Among 11 crystals that contain cobalt, the crystal with a maximum zone-centre phonon frequency without LO shift of 296 cm⁻¹, within 4 cm⁻¹, was searched for by calculating candidates individually with r2SCAN in the unnamed plane-wave code.

For each candidate the mean atomic mass is already available, and the values are listed below.

```
candidate   structure  mean atomic mass (u)
AlCo        CsCl type                 42.96
Mn4Co3Pd       P4/mmm                 62.87
MnCo5Ni2       I4/mmm                 58.37
Fe2CoPt5       I4/mmm                143.25
ZrCo        CsCl type                 75.08
TiCo2Ge       Heusler                 59.59
MnCo2Ge       Heusler                 61.36
ZrTiCo2As2      P-4m2                 67.80
TiAl2Co       Heusler                 40.19
AlCoAg2        P4/mmm                 75.41
Co2AgW         P4/mmm                102.39
```

In previous work on crystals that contain cobalt, crystals with a higher mean atomic mass were found for the most part to have a lower maximum zone-centre phonon frequency without LO shift. This observation informed the order in which candidates were examined. The search started with AlCo, yielding 348 cm⁻¹. To lower the value, a candidate with a higher mean atomic mass was selected. ZrCo, with 75.08 u, gave 194 cm⁻¹. A straight line through the last two results places the target at a mean atomic mass of about 53.81 u. Of the remaining candidates, MnCo5Ni2 (58.37 u) comes closest, and it gave 326 cm⁻¹. Linear estimation from the two most recent results points to a mean atomic mass of about 62.17 u. Among the remaining crystals, Mn4Co3Pd, with 62.87 u, is closest and gave 313 cm⁻¹. With the result above the target, the search moved to ZrTiCo2As2, whose mean atomic mass is higher at 67.80 u, and obtained 296 cm⁻¹. This crystal thus satisfies the target of 296 cm⁻¹ and concludes the search.